# Matching the density of In5AsP2N2 (I-4m2) to a target value through the biaxial strain in the (001) plane

Calculations with PBEsol in VASP 6.6.1 are used to find the biaxial strain in the (001) plane at which In5AsP2N2 (I-4m2) has a density of 5.81 g/cm³, to within 0.01 g/cm³. No settings other than -2, -1, 0, +1 and +2 % were considered in the runs.

The first calculation, at +2 %, results in 5.65 g/cm³. It is known that stretching a crystal usually lowers its density. As the current value is too low, +1 % is run next and gives 5.68 g/cm³.

The last step went the right way but not far enough, so -1 %, further on, is tried next. It gives 5.76 g/cm³. From the last two runs, a straight line suggests about -2.2 %. The closest setting available is -2 %, which yields 5.80 g/cm³. The target of 5.81 g/cm³ is met within the tolerance, and the search is stopped.